# Finding the pressure that gives HfTi3O8 (C222) a chosen lattice parameter a

The goal is to find the pressure that gives HfTi3O8 (C222) a lattice parameter a of 5.3762 Å, within 0.0030 Å. Calculations with PBEsol in SIESTA are used for this. Runs are possible only at the following settings: 0, 4, 8, 12 and 16 GPa.

A first run is made at 8 GPa. It gives 5.3666 Å. So far the result is too low. Since pressure usually shortens the lattice parameters, the next setting should be 0 GPa. The run with 0 GPa gives 5.3957 Å. A straight line through the last two runs reaches the target at about 5.4 GPa. The nearest available setting is 4 GPa. It gives 5.3781 Å. The target of 5.3762 Å is met within the tolerance. The search took three runs.

The next table summarizes the runs. Each row is one run, in the order it was made.

```
pressure (GPa)   a (Å)
8               5.3666
0               5.3957
4               5.3781
```